This section determines, by r2SCAN calculations in VASP 6.6.1, the pressure for which the minimum direct gap of MgZn2O3 (P6_3mc) is 2.026 eV, within 0.008 eV. The admissible settings for a run are limited to 0, 3, 6 and 12 GPa.

A first calculation at 0 GPa gives a value of 1.870 eV. The value from the first run was too low, and that run already used an extreme setting. So the search can only go one way. 3 GPa comes next and gives 1.915 eV.

A linear estimate from the last two runs places the target near 10.4 GPa. The closest available setting is 12 GPa, which gives 2.027 eV. This satisfies the tolerance. In total the search comprised three runs.